Which of 11 sheets that contain zirconium has an ionisation energy of 6.52 eV, within 0.04 eV, is settled here by calculating the candidates one after another with LDA in VASP. The crystal structures had been relaxed beforehand with PBE+D3(BJ). The table below lists the band gap of each candidate, taken from earlier calculations.

| candidate | form | band gap (eV) |
|---|---|---|
| ZrHfSn2S8 | 2 layers | 1.103 |
| ZrHf2Se6 | 3 layers | 0.196 |
| ZrHf2Se3S3 | 2 layers | 0.463 |
| ZrSe3 | single layer | 0.219 |
| ZrHfSnSe6 | 2 layers | 0.213 |
| ZrSn3S8 | 2 layers | 0.576 |
| ZrHf2S6 | 2 layers | 0.933 |
| ZrSnSe3S | single layer | 0.680 |
| ZrHfSe4 | 2 layers | 0.207 |
| ZrMo2O8 | 2 layers | 3.171 |
| ZrS2 | 2 layers | 0.874 |

Among sheets that contain zirconium, a larger band gap has mostly gone with a higher ionisation energy in earlier results, and the choice of candidates follows this.

For ZrHfSnSe6, the first candidate, the ionisation energy comes out as 5.91 eV. To bring the value up, the next candidate is ZrSnSe3S, whose band gap is larger at 0.680 eV. The result is 6.18 eV. A straight line through the last two results puts the target at a band gap of about 1.268 eV. Of the candidates left, ZrHfSn2S8 comes nearest at 1.103 eV, and it gives 6.74 eV. The last two results, joined by a straight line, point to a band gap of about 0.937 eV. With 0.933 eV, ZrHf2S6 comes closest of the remaining candidates. Its result is 6.49 eV. The tolerance is satisfied, which identifies this crystal as the one the search was looking for.